Tuning the uniaxial stress of TiNiPt2Si4 (Pm) through the strain along [010] under uniaxial stress

The aim is to find the strain along [010] under uniaxial stress at which the uniaxial stress of TiNiPt2Si4 (Pm) reaches −1.1 GPa within 0.1 GPa. Each run uses PET-OMat-S in UPET. Only the settings -2, -1, +1 and +2 % are available for calculation.

Starting at −1 %, the result is −0.6 GPa.

The search has so far given a value that is too high. We used the fact that more stretching needs more tensile stress to choose the next setting. That setting is −2 %. The result is −1.1 GPa. The target is met at −2 %, with −1.1 GPa. In total, two runs were made.